This search looks for a crystal with a maximum zone-centre phonon frequency without LO shift of 402.7 cm⁻¹, within 20.0 cm⁻¹, among 11 crystals of space group P3m1. The maximum zone-centre phonon frequency without LO shift is calculated with LDA in CP2K, one candidate at a time.

For each candidate, the volume per atom is already known from earlier calculations. The table shows these values.

| candidate | volume per atom (Å³) |
|---|---|
| AlGaInP3 | 21.478 |
| Cd4Pb2Se3S3 | 28.564 |
| GaAlP2 | 19.869 |
| Si4SnC5 | 11.065 |
| HgCdSe2 | 27.851 |
| GaIn3Se4 | 27.217 |
| In2SbAs | 30.637 |
| SiGe7 | 21.483 |
| AlCuTe2 | 26.636 |
| B3SbAsP | 13.978 |
| CuSbPCl | 20.091 |

Earlier results cover crystals of space group P3m1. They show that a larger volume per atom mostly comes with a lower maximum zone-centre phonon frequency without LO shift. The workflow uses this to pick candidates.

Candidate one is B3SbAsP. It yields 771.7 cm⁻¹.

The target is lower than this result. The next choice is AlGaInP3, whose volume per atom is larger, at 21.478 Å³. It gives 444.4 cm⁻¹.

The linear estimate through the last two points is a volume per atom of about 22.434 Å³. No remaining candidate matches it exactly. SiGe7 is nearest, at 21.483 Å³, and gives 402.1 cm⁻¹.

SiGe7 gives 402.1 cm⁻¹. This meets the target of 402.7 cm⁻¹. The search took three runs.